Using SevenNet-l3i5 in SevenNet, we determine at which share of O replaced by S the volume per atom of MgZnCdO3 (Cmc2_1) comes to 18.8 Å³, within 0.5 Å³. Calculations are available only at the following settings: 0, 16.7, 66.7, 83.3 and 100 %.

The first run, at 83.3 %, gives 21.1 Å³. Too high so far. A second point is needed to see the direction, and the run at 16.7 % gives 15.1 Å³. A straight line through the last two runs reaches the target at about 58 %. The nearest available setting is 66.7 %, which gives 19.1 Å³. This is close enough to 18.8 Å³ to stop, after three runs in total.